## Biaxial strain in the (010) plane required for a given volume per atom of PdSe2 (P2_1/c)

The objective is a volume per atom of 22.671 Å³ for PdSe2 (P2_1/c), to within 0.060 Å³, by adjusting the biaxial strain in the (010) plane. Each run is an optPBE-vdW calculation in VASP. Only the following settings can be evaluated: -3, -2, -1 and 0 %.

A first calculation at 0 % yields 23.411 Å³. The value so far is too high. Since stretching a crystal usually gives it more volume, the next run uses -1 %, which gives 23.020 Å³. The linear estimate based on the last two runs is approximately -1.9 %. The closest setting that can be used is -2 %, and it yields 22.639 Å³. This meets the tolerance, and the search is complete after three runs.

The table below lists each run described above, in the order performed.

```
strain (%)	volume per atom (Å³)
0	23.411
-1	23.020
-2	22.639
```